The question is which strain along [001] under uniaxial stress brings the band gap of Sb2Se3 (Pnma) to 1.01 eV, within 0.01 eV. It is answered with r2SCAN+D3(BJ) in the unnamed code. The data set covers -2, -1, 0, +1 and +2 % and no other settings.

At +1 %, the first run gives 1.17 eV. The result is above the target. A second run at +2 % shows the direction. It gives 1.20 eV.

Going the other way, the next run is at 0 %. It gives 1.12 eV. The last two runs give a linear estimate of about -2.8 %. The next run is at -2 %, the nearest available setting. It gives 1.01 eV. This matches the target of 1.01 eV within the tolerance. The search stops after four runs.